# Finding a crystal with a given mean nearest-neighbour distance among crystals that contain ruthenium

Calculations with MACE-MPA-0 in MACE 0.3.16 are used to search 13 crystals that contain ruthenium. The target is a mean nearest-neighbour distance of 2.613 Å, with a tolerance of 0.010 Å. One candidate is calculated at a time.

The mean atomic mass requires no new calculation. The table shows it for every candidate.

| candidate | structure | mean atomic mass (u) |
|---|---|---|
| RuSb2 | Pnnm | 114.9 |
| PdRuSiGe | P4mm | 77.1 |
| ErNiRuSi2 | I-4m2 | 76.6 |
| CoCuRu | I4mm | 74.5 |
| CuRu3 | Pmm2 | 91.7 |
| RuSnAs2 | R3m | 92.4 |
| CoPdRu2Si8 | P4mm | 49.3 |
| TaRu | Cmmm | 141.0 |
| Co2IrRuSi8 | Cmmm | 53.0 |
| Ba3LiRu2O9 | P6_3/mmc | 51.0 |
| VIrRuGe | P4mm | 104.2 |
| NiRuGe2 | P2_1 | 76.3 |
| AlCoRu | I4mm | 62.3 |

For crystals that contain ruthenium, earlier results indicate that the mean atomic mass and the mean nearest-neighbour distance tend to rise together. This informs which candidate to try.

1. A first calculation, for CoCuRu, gives a mean nearest-neighbour distance of 2.522 Å.
2. The result lies below the target. We therefore turn to a crystal with a higher mean atomic mass: CuRu3, at 91.7 u. Its value is 2.615 Å.

With this result the target is met. The search ends here.